At what biaxial strain in the (10-10) plane does the mean nearest-neighbour distance of Mg2TiGeO6 (R3) come to 1.9171 Å, within 0.0010 Å? Calculations with MACE-MPA-0 in MACE provide the answer. I could run the calculations only at the following settings: -2.4, -1.6, -0.8 and 0 %.

A first run at -2.4 % resulted in 1.8986 Å. It is known that stretching a crystal usually moves its atoms apart. Because the current value was too low, this pointed to -1.6 % as the next setting, and the run there gave 1.9047 Å.

The last two runs, joined by a straight line, point to about +0.03 %. I therefore calculated at 0 % and obtained 1.9177 Å. This is within the tolerance, so the search ended there after three runs.